### Finding the biaxial strain in the (001) plane that gives TiMnGa2 (Cmmm) a set maximum atomic spin moment

Which biaxial strain in the (001) plane gives TiMnGa2 (Cmmm) a maximum atomic spin moment of 2.55 μB, within 0.01 μB? Each run is a PBEsol calculation in VASP. Runs are limited to 0, +0.75, +1.5 and +2.25 %.

Run 1 at +2.25 % yields 2.64 μB. First run at an extreme setting: the value is too high. All remaining settings lie on one side of it. Next is +1.5 %, with a result of 2.59 μB. Drawing a straight line through the last two results gives about +0.90 %. +0.75 % is the nearest setting and yields 2.55 μB. That is near enough to 2.55 μB, so the search ends after three runs.

The table gives every run in the order it was carried out.

| strain (%) | max. spin moment of an atom (μB) |
|---|---|
| 2.25 | 2.64 |
| 1.5 | 2.59 |
| 0.75 | 2.55 |